**B2AsN (P-4m2): lattice parameter c against pressure**

The question is what pressure brings the lattice parameter c of B2AsN (P-4m2) to 4.224 Å, give or take 0.002 Å. It is settled by PBEsol calculations in the unnamed code. The choice is restricted to 0, 2, 4 and 8 GPa.

A first run is made at 4 GPa. It gives 4.246 Å. So far the result is too high. It is known that pressure usually shortens the lattice parameters. The search therefore moves to 8 GPa, which gives 4.224 Å. That is within the tolerance, so the search ends here.